Here I determine the biaxial strain in the (001) plane at which HfTiSi2 (Pmc2_1) reaches a density of 7.344 g/cm³, within 0.010 g/cm³, by calculation with PBE in VASP. Runs are only possible at -1, 0, +1 and +2 %.

The first run, at +1 %, gives 7.187 g/cm³. With the value too low, I use the fact that stretching a crystal usually lowers its density and pick 0 % next. This gives 7.269 g/cm³. A straight line through the last two runs reaches the target at about -0.9 %. The nearest available setting is -1 %, which gives 7.351 g/cm³. This satisfies the tolerance, so no further run is needed.